CrFe2 (Fmmm): solving for the biaxial strain in the (001) plane that yields a given volume per atom

Goal of this workflow: a volume per atom of 10.92 Å³ (within 0.01 Å³) for CrFe2 (Fmmm), reached by adjusting the biaxial strain in the (001) plane. Each run is a PBEsol calculation in VASP. Only the following settings are available for runs: -0.5, 0, +0.5 and +1 %.

The first run, at 0 %, gives 10.85 Å³. Running +1 % next gives 10.99 Å³. This setting was chosen because the value was too low and stretching a crystal usually gives it more volume. The last two results, joined by a straight line, point to about +0.50 %. Running at the nearest available setting, +0.5 %, gives 10.92 Å³. This meets the target within the tolerance. The search took three runs in total.